The question was which of 11 crystals that contain zirconium comes to a transverse speed of sound of 4.0 km/s, within 0.1 km/s. I calculated the transverse speed of sound one candidate at a time with PET-OMat-S in UPET 0.3.1. The mean atomic mass was known beforehand for all candidates, and I have listed it in the table below.

| candidate | mean atomic mass (u) |
|---|---|
| ZrNb4N5 (R-3m) | 53.3 |
| ZrFe3Mo3Si6 (Cmm2) | 55.0 |
| Zr2TiN3 (P2/m) | 45.4 |
| Zr2HfC (P6_3/mmc) | 93.2 |
| ZrHf3Ti2N6 (Pm) | 67.2 |
| ZrC (zinc blende) | 51.6 |
| Zr3WN4 (Pm-3m) | 64.2 |
| Zr2TiMoB8 (Pmmm) | 34.4 |
| Zr2TaNbC2N2 (Pc) | 63.5 |
| ZrNbSi2 (Pmc2_1) | 60.1 |
| ZrHfPd2Sn2 (P-4m2) | 120.0 |

In earlier results for crystals that contain zirconium, the ones with a higher mean atomic mass mostly have a lower transverse speed of sound, so I picked candidates with that in mind.

To begin with I took Zr2TiMoB8, which gave 5.9 km/s.

Since the result was above the target, I moved to Zr2HfC, with a higher mean atomic mass of 93.2 u, and got 2.7 km/s.

A straight line through the last two results puts the target at a mean atomic mass of about 69.3 u. Of the crystals left, ZrHf3Ti2N6 comes nearest, at 67.2 u, and it gave 3.7 km/s.

A linear estimate from the last two results gives a mean atomic mass of roughly 59.4 u, so I took ZrNbSi2, the nearest of those left at 60.1 u, and got 4.0 km/s.

This is therefore the crystal the search was meant to find, reached after four runs.